### Matching a required lattice thermal conductivity at 300 K within a set of crystals that contain indium

Among 9 crystals that contain indium, the search looks for one with a lattice thermal conductivity at 300 K of 9.6 W/(m K), within 1.0 W/(m K). Each candidate is calculated separately with r2SCAN in the unnamed plane-wave code. The known mean atomic mass of the candidates is as follows.

| candidate | structure | mean atomic mass (u) |
|---|---|---|
| Ga3InSb2As2 | P3m1 | 90 |
| Ga5InP6 | P3m1 | 54 |
| In7Sb3As4 | R3m | 105 |
| In3Sb2As | Imm2 | 110 |
| Ga7InSb8 | F-43m | 99 |
| Al3GaInP5 | R3m | 42 |
| Ga2In4Sb3As3 | P3m1 | 99 |
| In5As4P | Imm2 | 90 |
| AlGaInP3 | Imm2 | 51 |

The choice of candidate follows a trend from earlier results for crystals that contain indium: where the mean atomic mass is higher, the lattice thermal conductivity at 300 K is mostly lower. The search starts with Ga5InP6, which gives 50.0 W/(m K). The result is too high, so the next candidate has a higher mean atomic mass: In7Sb3As4, with 105 u. It gives 10.2 W/(m K). The result is close enough to the target, and the search stops at this crystal.